### Selecting one of the crystals of space group Cmmm that contain oxygen by refractive index

This section records a search among 10 crystals of space group Cmmm that contain oxygen for one with a refractive index of 1.81, within 0.02. Each candidate was calculated in turn with r2SCAN in the unnamed plane-wave code.

Values of the band gap from earlier calculations are available for all candidates. They are listed here.

| candidate | band gap (eV) |
|---|---|
| BaSrO4 | 3.07 |
| La4TeSO4 | 2.79 |
| BaCaO4 | 3.04 |
| SnSiO4 | 3.02 |
| TiSiO4 | 1.49 |
| HfGeO4 | 2.26 |
| SiGeO4 | 4.06 |
| TiGeO4 | 1.71 |
| KTaO3 | 2.68 |
| Ta2O5 | 2.69 |

For crystals of space group Cmmm that contain oxygen, earlier results indicate that a larger band gap mostly goes with a smaller value of refractive index, and I chose the candidates with this in mind.

The first candidate is SnSiO4, and its refractive index comes out as 1.93.

The result lies above the target, so the next candidate was BaSrO4, with a larger band gap of 3.07 eV. Its result is 1.80.

I therefore take this crystal as the answer to the search, after two runs in total.